**Setting the volume per atom of KSrCO3F (P-6m2) through the biaxial strain in the (11-20) plane**

For KSrCO3F (P-6m2), find the biaxial strain in the (11-20) plane that gives a volume per atom of 17.440 Å³, within 0.030 Å³. Method PBE, program VASP. The settings are limited to 0, +1, +2 and +3 %.

Start at 0 %, giving 16.733 Å³.

Stretching a crystal usually gives it more volume. With the value too low, this points to +2 %, which gives 17.190 Å³.

By a linear estimate the target lies at about +3.1 %. Next run at +3 %, the nearest setting: 17.431 Å³.

That meets the target of 17.440 Å³ within tolerance after three runs. Search complete.